**Searching crystals that contain cadmium for a chosen mean nearest-neighbour distance**

This part looks for a crystal among 11 crystals that contain cadmium whose mean nearest-neighbour distance is 2.5480 Å, with a tolerance of 0.0200 Å. Candidates are calculated one after the other with PET-MAD-S 1.6, using UPET 0.3.1. For every candidate, the mean atomic mass is already available, as shown below.

```
candidate,structure,mean atomic mass (u)
TiCd2SnO6,R3,48.74
In2CdSe4,Aem2,93.99
CdAg2SiSe4,I-4,84.01
ZnCd5Te6,C2/m,116.09
Cd2TeS,R-3m,96.12
CdSn4Te3S2,I4mm,103.42
CdHgS2,Pna2_1,94.28
Cd5Hg5Se8S2,Cm,113.04
Cd3Se2S,P-3m1,87.87
Zn2Cd3TeSe4,Cm,91.15
SrCd3F8,Pm-3m,48.07
```

For crystals that contain cadmium, previous calculations suggest that a higher mean atomic mass usually goes together with a larger mean nearest-neighbour distance. The search made use of this trend. Starting with TiCd2SnO6, the mean nearest-neighbour distance comes out as 2.0221 Å. The value is too low. The next choice is therefore CdHgS2, which has a higher mean atomic mass of 94.28 u, and its result is 2.5478 Å. The result is within the tolerance, which means this crystal is the answer, found after two runs.